The pressure at which the mean nearest-neighbour distance of ZnTe (zinc blende) reaches 2.568 Å, within 0.003 Å, is sought by calculations with LDA in GPAW 26.7.0. No settings other than 0, 1.5, 3 and 4.5 GPa were considered in the runs.

At 4.5 GPa, the first run yields 2.530 Å. So far the value is too low. 1.5 GPa is tried next, since pressure usually brings the atoms closer together. It gives 2.567 Å. This is within the tolerance, and the search is ended.